The aim was to find, among 12 crystals of four elements, one whose longitudinal speed of sound is 4.504 km/s to within 0.200 km/s. I used PET-OMat-S in UPET and calculated one candidate at a time.

The mean atomic mass of each candidate is already known and is listed below.

```
candidate     structure  mean atomic mass (u)
Zn4Be2Te3Se3         Cm                 74.94
TiAlMoC           P-3m1                 45.70
Al2In4P3N3         P3m1                 54.02
Ga3InAsN3            Cm                 55.12
Hg3TeSeS           Imm2                140.07
MnGaPtOs            R3m                127.49
FeNiPtMo           P4mm                101.39
Ti2WSiC4           P3m1                 44.46
ScCuTeS            Pmm2                 67.04
MnFeNi5Pd        P4/mmm                 63.83
MgCdHg3Te5         Imm2                137.65
GaIn3As2N2         Fmm2                 74.01
```

I relied on a trend seen in earlier results for crystals of four elements: where the mean atomic mass is higher, the longitudinal speed of sound mostly falls. The first candidate is MgCdHg3Te5, and its longitudinal speed of sound comes out as 2.844 km/s. Since the result is too low, the next candidate has a lower mean atomic mass. I chose FeNiPtMo (101.39 u), which gives 5.335 km/s. That is too high, so I turned next to a crystal with a higher mean atomic mass: MnGaPtOs, whose mean atomic mass is 127.49 u. It gives 4.498 km/s. This crystal meets the target of 4.504 km/s, and I ended the search here.